Task: find the biaxial strain in the (0001) plane at which ScInO3 (R3c) has a band gap of 2.68 eV, within 0.02 eV. The runs use PBEsol in VASP. Runs are possible only at -2.4, -1.2, 0, +1.2 and +2.4 %.

Start at 0 %. The result is 2.85 eV. The value is above the target. The direction is not yet known. A second run at −1.2 % gives 2.92 eV. A linear estimate from the last two runs gives about +2.9 %. The closest setting we can use is +2.4 %. The result is 2.67 eV. The result is close enough to 2.68 eV. The search ends after three runs.